# Screening of crystals that contain cerium for a target density of states near the Fermi level

It was to be determined which of 13 crystals that contain cerium has a density of states near the Fermi level of 0.81 states/eV per atom within 0.07 states/eV per atom. Candidates were calculated one after the other using VASP at the PBEsol level. The volume per atom of each candidate is known from earlier calculations and is listed below.

```json
[
  {"candidate": "CeS", "structure": "rock salt", "volume per atom (Å³)": 21.94},
  {"candidate": "CeVO3", "structure": "cubic perovskite", "volume per atom (Å³)": 11.07},
  {"candidate": "Ce2AuO4", "structure": "I4/mmm", "volume per atom (Å³)": 14.15},
  {"candidate": "CeB6", "structure": "Pm-3m", "volume per atom (Å³)": 9.77},
  {"candidate": "CeAl2Ni", "structure": "Cmcm", "volume per atom (Å³)": 17.95},
  {"candidate": "RbCeSeO", "structure": "Pmm2", "volume per atom (Å³)": 30.47},
  {"candidate": "Ce2TiAlO6", "structure": "P4/mmm", "volume per atom (Å³)": 11.15},
  {"candidate": "Ba2CeRuO6", "structure": "Fm-3m", "volume per atom (Å³)": 14.73},
  {"candidate": "CeCoSi", "structure": "P4/nmm", "volume per atom (Å³)": 17.39},
  {"candidate": "CeGa2Ni2", "structure": "I4/mmm", "volume per atom (Å³)": 16.32},
  {"candidate": "CeMoSi", "structure": "P4/nmm", "volume per atom (Å³)": 19.38},
  {"candidate": "Ce2AsP", "structure": "R-3m", "volume per atom (Å³)": 24.29},
  {"candidate": "CeTi", "structure": "R-3m", "volume per atom (Å³)": 20.63}
]
```

For crystals that contain cerium, it was found earlier that the density of states near the Fermi level is mostly higher where the volume per atom is larger. This trend is used in selecting candidates.

CeS was calculated first, yielding a density of states near the Fermi level of 2.61 states/eV per atom.

A result above the target was obtained, so CeB6 was selected, having a smaller volume per atom of 9.77 Å³. The calculation gave 0.81 states/eV per atom.

The target of 0.81 states/eV per atom is thus met within the tolerance, and the search is concluded after two runs.